Target: a mean nearest-neighbour distance of 2.7994 Å ± 0.0020 Å for Ta5W3 (Im-3m). Parameter varied: share of Ta replaced by Ag. Method: EAM, LAMMPS 22 Jul 2025. Calculations can be carried out at the following settings only: 0, 60, 80 and 100 %.

At 0 % the first result is 2.8083 Å. The first run used an end setting of the range and its result was too high, so only settings on one side remain. The next is 60 %, which gives 2.8028 Å.

On a linear estimate the target lies at about 97 %. Of the settings available, 100 % is nearest. It gives 2.7887 Å. Bracket: 60 % to 100 %. Next run at 80 %, within the bracket: 2.7937 Å. The search ends without a match. Settings 60 % and 80 % are adjacent, and their results bracket the target of 2.7994 Å, yet both fall outside the tolerance. The closest is 60 %, giving 2.8028 Å. Linear interpolation between them places the target at about 67 %.